The electron–phonon coupling constant of crystals that contain carbon: looking for a match

Here we ask which of 12 crystals that contain carbon comes within 0.02 of an electron–phonon coupling constant of 0.42. Calculations with r2SCAN in the unnamed code are run for one candidate after another.

The table below gives the Drude plasma energy for each candidate, taken from earlier calculations.

```
candidate         Drude plasma energy (eV)
Zr3C2N (P-3m1)                         5.2
Hf3CN2 (Immm)                          7.2
ZrC (rock salt)                        3.2
TaNb2CN2 (P-6m2)                       4.0
TaVC2 (P-3m1)                          4.4
ZrTaCN (R3m)                           6.7
Ta2C (Pnnm)                            3.3
ZrAlC2 (R-3m)                          5.7
Hf2TiC3 (I4/mmm)                       3.3
ZrTaC2 (R-3m)                          6.2
Ti3C2N (I4/mmm)                        5.3
Ta3C2 (R-3m)                           5.3
```

For crystals that contain carbon, earlier results point to a simple trend: the Drude plasma energy and the electron–phonon coupling constant tend to rise together, so a higher Drude plasma energy mostly means a larger electron–phonon coupling constant. That trend guides our choice.

Our first calculation is for Hf3CN2, with a result of 0.54.

That is too high, so next we take a crystal with a lower Drude plasma energy: ZrTaC2, whose Drude plasma energy is 6.2 eV. It gives 0.59.

With ZrTaC2 we ended up further from the target, contrary to the rule of thumb. Clearly Drude plasma energy does not decide everything, and we continue. We are too high, which points to a crystal with a lower Drude plasma energy. With 5.2 eV, Zr3C2N fits, and it gives 0.31.

Joining the last two results with a straight line points to a Drude plasma energy of about 5.6 eV. Among the remaining crystals, ZrAlC2 is closest with 5.7 eV. It yields 0.68.

Too high. The next candidate should have a lower Drude plasma energy, so we pick Ti3C2N, with 5.3 eV, and get 0.41.

This is the crystal that meets the target, found after five runs.